Suppose we need the volume per atom of SnTe (rock salt) to be 28.4 Å³, to within 0.4 Å³. At which share of Te replaced by S does that happen? Calculations with r2SCAN in VASP can tell us. You cannot pick any value you like here. Runs are possible at 0, 25, 50, 75 and 100 %, and at no other settings.

Starting at 100 %, the result is 24.4 Å³. The first run already used a setting at the end of the range, and its value came out too low. That leaves only the settings on one side of it, so the next run uses 75 %. It gives 26.6 Å³. From the last two runs, a linear estimate puts the target at roughly 55 %. We take 50 %, the nearest available setting, and obtain 28.6 Å³. The run at 50 % gives 28.6 Å³, close enough to 28.4 Å³. We can stop here after three runs.